## Finding the pressure that gives NbWMo (P3m1) a chosen volume per atom

The target is a volume per atom of 16.37 Å³ for NbWMo (P3m1), within 0.02 Å³, and the variable to adjust is the pressure. Each run was a calculation with PBE in CP2K 2026.2. The calculations were limited to the settings 0, 2, 4 and 6 GPa. Any answer therefore refers to one of these values rather than to a point in between.

I started at 0 GPa, which gives 16.51 Å³.

It is known that pressure lowers the volume per atom. As the result up to this point was too high, this pointed towards 2 GPa, which gave 16.38 Å³. As this falls within the tolerance, no further runs were needed.